Share of Zn replaced by Ga and the density of ZnN (zinc blende)

This section asks one question. What share of Zn replaced by Ga gives ZnN (zinc blende) a density of 5.820 g/cm³, within 0.020 g/cm³? Runs with PBEsol in the unnamed code settle it. Only the settings 0, 25, 50, 75 and 100 % are available for runs.

The first run, at 0 %, gives 5.752 g/cm³. The search started from an extreme setting. That run gave a value that was too low. All remaining settings therefore lie on one side. The next choice was 50 %, which gave 5.893 g/cm³. The last two runs define a straight line. It meets the target near 24 %. The nearest setting we can use is 25 %, which gives 5.809 g/cm³. The target of 5.820 g/cm³ is reached at 25 %, with 5.809 g/cm³.